The biaxial strain in its plane at which ZnCdCl4 (single layer) reaches a given electron affinity

The runs below search for the biaxial strain in its plane that gives ZnCdCl4 (single layer) an electron affinity of 3.99 eV, allowing 0.01 eV either way. They were done with PBE in VASP. The settings covered by the runs are 0, +1, +2 and +3 %. No other settings can be checked with this data.

At 0 %, the first calculation gives 3.91 eV.

The search started at one end of the available settings. That first value is too low, so the remaining candidates all lie on one side, and +2 % comes next. Its result is 4.07 eV.

From a straight line through the last two points, the target lies at about +1.0 %. The run at +1 %, which is closest to that, gives 3.99 eV.

Since this falls within the tolerance, the search is complete.